Calculations with PET-MAD-S 1.6 in UPET 0.3.1 are used to find the strain along [0001] under uniaxial stress at which Mo6SnS8 (R-3) has a uniaxial stress of 1.8 GPa, to within 0.2 GPa. No settings other than -1.6, -0.8, +0.8 and +1.6 % were considered in the runs.

A first run at -0.8 % gives -0.8 GPa. The result is too low, and more stretching needs more tensile stress. The next setting is therefore +0.8 %, for which 0.9 GPa is obtained. From the last two runs, a straight line suggests about +1.65 %. The closest setting available is +1.6 %, which yields 1.7 GPa. The target of 1.8 GPa is met within the tolerance, and the search is stopped.

All runs described above are listed below in the order in which they were made.

| strain (%) | uniaxial stress (GPa) |
|---|---|
| -0.8 | -0.8 |
| 0.8 | 0.9 |
| 1.6 | 1.7 |